Among 9 crystals of space group Pm-3m, a crystal with an elastic constant C11 of 615 GPa (tolerance 20 GPa) is sought. Each candidate is calculated separately with r2SCAN in the unnamed plane-wave code. For each candidate, the mean nearest-neighbour distance from earlier calculations is as follows.

| candidate | mean nearest-neighbour distance (Å) |
|---|---|
| Sc3InN4 | 2.2715 |
| Zr3InN4 | 2.3122 |
| Ca3GeP | 2.9063 |
| Na3TlTe3 | 3.1304 |
| TaO | 2.1042 |
| YIn3N4 | 2.3635 |
| Hf3InN4 | 2.2900 |
| Ti3InN4 | 2.1797 |
| Y3CuN | 2.5637 |

For crystals of space group Pm-3m, earlier results indicate that mean nearest-neighbour distance and elastic constant C11 mostly move in opposite directions: a larger mean nearest-neighbour distance goes with a lower elastic constant C11. This relation is used to select candidates.

Starting with Sc3InN4, the calculation yields an elastic constant C11 of 369 GPa. The value is too low. TaO, with its smaller mean nearest-neighbour distance of 2.1042 Å, is calculated next and yields 606 GPa. This crystal is the one sought, and the search ends.